Selection of films with (010) faces by net spin moment per atom

Among 9 films with (010) faces, one is sought whose net spin moment per atom lies within 0.09 μB of 2.15 μB. Candidates are calculated one after the other, using AM05 in SIESTA. Structures were relaxed beforehand with PBEsol.

Earlier calculations provide these values of the density of states near the Fermi level:

| candidate | crystal structure | film | DOS within 0.2 eV of the Fermi level (states/eV per atom) |
|---|---|---|---|
| Fe2Co(010) | Fmmm | 4.0 Å | 0.857 |
| Fe5Ni(010) | Cmmm | 7.8 Å | 1.073 |
| TiVO4(010) | Cmmm | 6.5 Å | 0.313 |
| Mn2AsP(010) | Pmc2_1 | 11.8 Å | 0.632 |
| FeCo(010) | P2_1/m | 11.8 Å | 0.998 |
| HfTaCrN3(010) | Imm2 | 8.7 Å | 0.287 |
| Zr2VCN2(010) | Imm2 | 6.7 Å | 0.336 |
| CoNi2Si3(010) | – | 10 Å, Co at the surface | 0.425 |
| Fe3CoNiPd(010) | Amm2 | 3.6 Å | 1.114 |

For films with (010) faces, the density of states near the Fermi level and the net spin moment per atom mostly rise together. Earlier results show this. The choice of the next candidate follows it.

The first candidate is Zr2VCN2(010). Its net spin moment per atom comes out at 0.05 μB. The value falls short. Moving to a higher density of states near the Fermi level, the next candidate is Fe5Ni(010) (1.073 states/eV per atom). It gives 2.18 μB. The search ends with this crystal, after two runs. Its result is within the tolerance.